**Finding the biaxial strain in the (001) plane that gives W2MoS6 (Cm) a chosen effective hole mass**

We look for the biaxial strain in the (001) plane that brings the effective hole mass of W2MoS6 (Cm) to 0.649 mₑ within 0.005 mₑ, using GFN1-xTB in tblite 0.8.0. The set of possible settings consists of -1.2, 0, +1.2 and +2.4 % and nothing in between.

We start at 0 % and obtain 0.686 mₑ.

The value is too high. A single run cannot show the direction, so a second run at -1.2 % follows and gives 0.646 mₑ. This matches the target 0.649 mₑ within the tolerance, so no further run is needed. The search uses two runs.